At which pressure does the density of Bi3Sb2Te5 (R-3m) come to 8.73 g/cm³, within 0.05 g/cm³? We answer this with PET-OMat-S calculations in UPET. The available settings are 0, 1.5, 3, 4.5 and 6 GPa. No others can be used.

At 4.5 GPa, the first run yields 8.55 g/cm³. The value so far is too low. We know that pressure raises the density. The next setting is therefore 6 GPa. It gives 8.76 g/cm³. This is within the tolerance. The search ends.